For AlGaAsP (Pmm2), we look for the pressure that gives a lattice parameter b of 3.9623 Å within 0.0040 Å. The lattice parameter b is calculated with PBEsol, using CP2K. Only the following settings can be used in a run: 0, 1.5, 3 and 4.5 GPa.

Starting at 3 GPa, the calculation gives 3.9109 Å. The next run uses 1.5 GPa and gives 3.9332 Å. This choice follows from two facts: the value so far is too low, and pressure usually shortens the lattice parameters.

A linear estimate from the last two runs puts the target near -0.5 GPa. We use the closest available setting, 0 GPa. It gives 3.9609 Å. The result meets the target of 3.9623 Å within the tolerance. The search stops here.

The runs described in this section appear in the table below, in the order in which they were carried out.

```
pressure (GPa)   b (Å)
3               3.9109
1.5             3.9332
0               3.9609
```